### Screening point defects in crystals that contain nitrogen for a target defect formation energy

We want to find, among 10 point defects in crystals that contain nitrogen, one whose defect formation energy is 8.0 eV to within 0.3 eV. Each candidate is calculated in turn with MACE-MPA-0 in MACE 0.3.16. The table below collects the outward shift of the neighbours for every candidate, taken from earlier calculations.

```
candidate	crystal structure	defect	mean outward shift of neighbours (Å)
AlN	wurtzite	Al vacancy, cell of 47 atoms	0.2
NbWCN	Pmm2	C vacancy, cell of 31 atoms	0.0
Y2Sc2InN5	C2/m	N vacancy (next to 2 Sc and 4 Y), cell of 29 atoms	0.1
Sc3GaInN5	Cm	Sc vacancy (site 3 of 3), cell of 29 atoms	0.2
Al5GaIn2N8	P3m1	Al vacancy (site 4 of 5), cell of 47 atoms	0.4
Ta2NbN3	Pmm2	N vacancy (site 2 of 4), cell of 23 atoms	0.0
Ga2AsN	P3m1	N vacancy (site 2 of 2), cell of 31 atoms	0.0
NbN	WC type	Nb vacancy, cell of 53 atoms	0.1
ZrHf2CN2	P-3m1	C-on-N antisite, cell of 24 atoms	0.0
ZrHf3CN3	I4mm	N vacancy (next to 4 Hf and 2 Zr), cell of 31 atoms	0.0
```

Among point defects in crystals that contain nitrogen, a larger outward shift of the neighbours has mostly gone together with a higher defect formation energy in earlier results. We use this to choose the next candidate.

Starting with the N vacancy in ZrHf3CN3, the defect formation energy is 3.7 eV. Below target. A candidate with a larger outward shift of the neighbours is taken: the Al vacancy in AlN, outward shift of the neighbours = 0.2 Å, giving 7.9 eV. This crystal meets the tolerance, and the search closes after two runs.